**Search over biaxial strain in the (001) plane for a target density in TiSiO4 (Cmmm)**

Calculations with PBE in VASP are used to find the biaxial strain in the (001) plane at which the density of TiSiO4 (Cmmm) equals 4.071 g/cm³ to within 0.010 g/cm³. The search is confined to -2, -1, 0, +1 and +2 %, since runs are possible at these settings only.

Run 1 at −2 %: 4.255 g/cm³. Status: the value is too high. It is known that stretching a crystal usually lowers its density. Setting 0 % lies on the side this indicates, and its result is 4.138 g/cm³.

The last two runs, joined by a straight line, point to roughly +1.1 %. Run at +1 %: 4.078 g/cm³. The search ends at +1 %, where the value is 4.078 g/cm³. Three runs were needed.